Using TASK in VASP, the minimum direct gap is calculated candidate by candidate until one of the 12 crystals that contain gallium comes within 0.100 eV of 0.775 eV. Before these calculations, the crystal structures had been relaxed with r2SCAN. The mean atomic mass is already known for every candidate and is listed below.

| candidate | structure | mean atomic mass (u) |
|---|---|---|
| Ga2S3 | Imm2 | 47 |
| Ga2Se3 | Imm2 | 75 |
| Ga2InSb3 | Imm2 | 103 |
| GaInP2 | P-4m2 | 62 |
| ZnGa2SnN4 | I-42m | 47 |
| AlGa2InP4 | P3m1 | 51 |
| AlGa4In3N8 | Pm | 48 |
| GaIn5N6 | P3m1 | 61 |
| GaSb | zinc blende | 96 |
| AlGa3Sb3P | Pmm2 | 79 |
| GaN | P4_2/mnm | 42 |
| AlGa4In3Sb8 | Pm | 102 |

Among crystals that contain gallium, a higher mean atomic mass has mostly gone with a smaller minimum direct gap in earlier results, and the search uses this as a guide.

The search begins with GaN, which gives 3.042 eV. With the result too high, GaSb follows, having a higher mean atomic mass of 96 u. It gives 0.722 eV. Here the search is complete. This is the crystal that matches 0.775 eV.